Picking a crystal by its net spin moment per atom from crystals that contain iron

Among 10 crystals that contain iron, we want one whose net spin moment per atom comes to 0.889 μB, within 0.060 μB. The calculations use LAK in VASP 6.6.1, one candidate at a time. Before these calculations, the crystal structures had been relaxed with a different method, PBE. Earlier calculations give us the density of states near the Fermi level of every candidate, listed here:

| candidate | structure | DOS within 0.2 eV of the Fermi level (states/eV per atom) |
|---|---|---|
| FeCo2Ni | P4/mmm | 0.7 |
| BaCaFe2O6 | P4/mmm | 0.1 |
| Fe2Co3Ag3 | P4mm | 0.6 |
| BeFeNi2 | P4/mmm | 0.4 |
| KTaFeBiO6 | P4mm | 0.3 |
| Fe2RuBiO6 | R3 | 0.5 |
| FeSi | rock salt | 0.8 |
| FeNiPtMo | P4mm | 0.7 |
| Fe2Co2N | P4/mmm | 0.5 |
| MnFeW2 | P4/mmm | 0.6 |

Earlier results for crystals that contain iron show that those with a higher density of states near the Fermi level mostly have a larger net spin moment per atom. We use this to guide our choice.

We begin with Fe2Co3Ag3, and the result is 1.435 μB.

The value is above the target. We move to a lower density of states near the Fermi level and pick BeFeNi2, with 0.4 states/eV per atom, which gives 0.945 μB.

This is the one we were after, with the target of 0.889 μB met, and the search ends after two runs.